The candidates are 12 selenium-doped crystals that contain phosphorus, and the target is a maximum gap near the Fermi level of 1.28 eV, within 0.03 eV. Calculations with r2SCAN in VASP treat them one at a time.

The following table collects the distance to the site's neighbours of each candidate from earlier calculations.

| candidate | crystal structure | defect | mean distance to neighbours (Å) |
|---|---|---|---|
| CaZn2P2 | P-3m1 | Se-doped, cell of 30 atoms | 2.6670 |
| Ag3PS4 | Pmn2_1 | Se-doped, cell of 32 atoms | 2.2106 |
| Al2AsP | P3m1 | Se-doped, cell of 48 atoms | 2.5396 |
| B6AsP5 | Cm | Se-doped, cell of 24 atoms | 2.0971 |
| B6P | R-3m | Se-doped, cell of 28 atoms | 1.9662 |
| Na4HgP2 | R-3m | Se-doped, cell of 28 atoms | 2.5577 |
| Ga5As4P | Cm | Se-doped, cell of 50 atoms | 2.5575 |
| In4As3P | R3m | Se-doped, cell of 32 atoms | 2.7503 |
| Al3AsP2 | P3m1 | Se-doped, cell of 24 atoms | 2.5238 |
| Ga2AsP | P3m1 | Se-doped, cell of 32 atoms | 2.5520 |
| B5As2P3 | Imm2 | Se-doped, cell of 30 atoms | 2.1221 |
| Al2Ga2As3P | P-4m2 | Se-doped, cell of 32 atoms | 2.5471 |

For selenium-doped crystals that contain phosphorus, earlier results link a larger distance to the site's neighbours with a smaller maximum gap near the Fermi level in most cases, which indicates where to look next.

The first candidate is Se-doped In4As3P, with a maximum gap near the Fermi level of 0.20 eV. With the result below the target, the search moves to a smaller distance to the site's neighbours and takes Se-doped B6P (1.9662 Å), which gives 1.34 eV. From a linear estimate, the target should correspond to a distance to the site's neighbours of about 2.0075 Å. Next is Se-doped B6AsP5, whose distance to the site's neighbours of 2.0971 Å is nearest to that, giving 1.14 eV. After three runs, the search stops short of its aim. The accumulated results and the guiding rule place the distance to the site's neighbours of the wanted crystal between 1.9662 Å and 2.0971 Å. None of the remaining candidates lies in that interval, and the nearest value obtained was 1.34 eV, for Se-doped B6P.